**Looking for the right Young's modulus among crystals that contain nitrogen**

The task is to find, among 11 crystals that contain nitrogen, a crystal whose Young's modulus is 167 GPa within 10 GPa. We use PET-MAD-S 1.6 in UPET 0.3.1 and calculate one candidate after the other. The table below lists the formation energy for each candidate, taken from earlier calculations.

| candidate | structure | formation energy (eV/atom) |
|---|---|---|
| GaIn5As3N3 | Cm | -0.1299 |
| SnNF | half-Heusler | -0.8320 |
| Al3P2N | Imm2 | -0.8465 |
| Nb5CN4 | R-3m | -1.0633 |
| Hf2Mo2CN3 | R-3m | -0.9373 |
| WMo2N3 | P6_3/mmc | -0.4471 |
| In4Sb3N | P-4m2 | 0.0254 |
| ScAl2GaN4 | R-3m | -1.3121 |
| HfTi2CN2 | P3m1 | -1.6950 |
| AlB5P5N | P31m | -0.3577 |
| ZrIn3N4 | Pm-3m | -0.3722 |

We pick candidates with one trend in mind. In earlier results for crystals that contain nitrogen, a higher formation energy mostly came with a lower Young's modulus. Starting with HfTi2CN2, we get a Young's modulus of 410 GPa. We need a lower result, which points to a higher formation energy. SnNF, with -0.8320 eV/atom, gives 167 GPa. This lies within the tolerance of the target, so we have found our crystal.